Among 10 crystals of space group P4_2/mnm, the aim is to find a crystal with an elastic constant C33 of 235 GPa, within 9 GPa. Each candidate is calculated in turn, using SevenNet-l3i5 in SevenNet. As a starting point, the workflow draws on earlier calculations of the formation energy, listed here for every candidate.

\begin{tabular}{lr}
\hline
candidate & formation energy (eV/atom) \\
\hline
LuPd4P2 & -0.8074 \\
MgSb2O6 & -1.7577 \\
Ta2CdO6 & -2.4627 \\
ZnBi2O6 & -0.9217 \\
Ta2ZnO6 & -2.5238 \\
LuCo4P2 & -0.8012 \\
Zn3Co & -0.0715 \\
Na3AgO3 & -0.9892 \\
MgBi2O6 & -1.2385 \\
CuBi2O6 & -0.6963 \\
\hline
\end{tabular}

Earlier results for crystals of space group P4_2/mnm indicate that a higher formation energy mostly goes with a lower elastic constant C33, and the workflow uses this to choose among the candidates.

The search starts with LuPd4P2, and the calculation gives 141 GPa. Since the result lies below the target, a crystal with a lower formation energy is taken next: MgSb2O6, at -1.7577 eV/atom, which gives 352 GPa. From the last two points, a linear estimate suggests a formation energy of roughly -1.2308 eV/atom. The candidate nearest to this is MgBi2O6, with -1.2385 eV/atom, and its result is 241 GPa. Since the result lies within the tolerance around the target of 235 GPa, this crystal is the one sought, and the search is complete.